We want to find the share of S replaced by Se that brings the volume per atom of GeSnS2 (P2_1/c) to 25.30 Å³, within 0.06 Å³. The volume per atom is calculated with r2SCAN+rVV10, using VASP. Calculations can be run only at the following settings: 0, 12.5, 50, 87.5 and 100 %.

We start at 50 %, which gives 24.22 Å³. The value is too low, and a single run does not indicate the direction. A second run at 0 % therefore follows, and it gives 22.84 Å³. A linear estimate from the last two runs puts the target at about 89 %. We run the nearest available setting, 87.5 %, and get 25.18 Å³. The result moved toward the target but did not reach it. Continuing in the same direction, the run at 100 % gives 25.49 Å³. The search ends without a setting inside the tolerance. Settings 87.5 % and 100 % are neighbours, and their results bracket 25.30 Å³ without either falling within range. Of the two, 87.5 % comes closest with 25.18 Å³. Interpolating linearly between them puts the target at about 92 %.

All of the runs described above appear in the table below, listed in order of execution.

| share replaced (%) | volume per atom (Å³) |
|---|---|
| 50 | 24.22 |
| 0 | 22.84 |
| 87.5 | 25.18 |
| 100 | 25.49 |